**Finding a crystal with a chosen maximum zone-centre phonon frequency without LO shift among crystals of space group Amm2**

We calculate the maximum zone-centre phonon frequency without LO shift of 12 crystals of space group Amm2 one by one with PET-OMat-S in UPET until one reaches 661.2 cm⁻¹ within 20.0 cm⁻¹. The table below collects the bulk modulus of every candidate from earlier calculations.

```
candidate   bulk modulus (GPa)
Ti3VSi8                  135.6
Mg6AuSb                   41.1
Ta2V3CN4                 331.1
Ta2W3CN4                 352.1
Fe3CoNi2P3               195.9
Al3NiCuRu                157.1
Zr3HfCN3                 235.3
CoPd5Ge3                 152.2
MnFeNi9Pd                182.4
CrCoB2                   281.8
NbWSi4                   172.1
ZrWSi4                   145.9
```

Among crystals of space group Amm2, a higher bulk modulus mostly goes with a higher maximum zone-centre phonon frequency without LO shift, according to earlier results. The search uses this to pick the next candidate.

1. The first candidate is NbWSi4, and its maximum zone-centre phonon frequency without LO shift comes out as 373.6 cm⁻¹.
2. The result is too low. A higher bulk modulus points to Ta2V3CN4, with 331.1 GPa, and the calculation gives 668.7 cm⁻¹.

The result matches the target within the tolerance, which identifies this crystal as the one sought.